# A chosen mean nearest-neighbour distance for InFeCo2 (Heusler), reached by varying the pressure

We look for the pressure that brings the mean nearest-neighbour distance of InFeCo2 (Heusler) to 2.5453 Å (tolerance 0.0020 Å), calculating with PBE in GPAW. Calculations can be done at 0, 3, 6 and 9 GPa and at no other setting.

A first run at 0 GPa comes out at 2.5880 Å.

We are too high at the moment. Since pressure usually brings the atoms closer together, 6 GPa is the sensible next step. It comes out at 2.5589 Å.

The linear estimate from the last two runs is about 8.8 GPa. The closest available setting is 9 GPa, and it gives 2.5461 Å.

That matches 2.5453 Å within the tolerance, so no more runs are needed.